How to screen crystals that contain tungsten for a target density

This search goes through 12 crystals that contain tungsten to find one with a density of 11.984 g/cm³, within 0.400 g/cm³. The density is calculated with RPBE in GPAW, one candidate at a time. To guide the choice, the table below gives the known mean atomic mass for every candidate.

| candidate | structure | mean atomic mass (u) |
|---|---|---|
| AgW | CsCl type | 146 |
| WGe2 | I4/mmm | 110 |
| Au3W | Fm-3m | 194 |
| WMo | Cmmm | 140 |
| AuW | CsCl type | 190 |
| AuW3 | Fm-3m | 187 |
| TiW | CsCl type | 116 |
| TaWGe4 | P4/mmm | 109 |
| WMo | R-3m | 140 |
| TaWSi4 | P4/mmm | 80 |
| TaAl4W | P4/mmm | 79 |
| Al5W | P6_322 | 53 |

Earlier results for crystals that contain tungsten show that those with a higher mean atomic mass mostly have a higher density. We can use this to guide the choice.

As a first try, TaWSi4 gives 9.164 g/cm³.

That falls short, so the next candidate is WGe2, with a higher mean atomic mass of 110 u. Its result is 11.631 g/cm³.

Here we have found the crystal we wanted, after two runs.